For GaInTe2 (I4/mcm), the pressure is sought at which the lattice parameter c comes to 6.737 Å, within 0.008 Å. Each run is a calculation with r2SCAN in VASP 6.6.1. The set of settings at which calculations were possible is limited to 0, 1, 2 and 4 GPa.

The starting point is 4 GPa, for which the calculation returns 6.629 Å. The search has so far produced a value that is too low. As pressure usually shortens the lattice parameters, the next run is made at 1 GPa, which returns 6.736 Å. This value meets the target of 6.737 Å within the tolerance, so no further runs are required.